Using PBE in VASP, the biaxial strain in the (010) plane is varied until the strain normal to the plane of PdPtGe (Pm) lies within 0.3 % of 1.4 %. Runs are possible at -1.6, -0.8, +0.8 and +1.6 % only, so the answer has to be one of these settings.

A first run is made at +0.8 % and gives −1.4 %. With the value too low, the choice of the next setting follows from the fact that a crystal that is stretched in a plane usually gets thinner across it. It is −0.8 %, with a result of 1.5 %.

That result lies close enough to 1.4 %, so no further run is needed. By interpolating between the runs, the setting that gives exactly 1.4 % comes to about −0.745 %.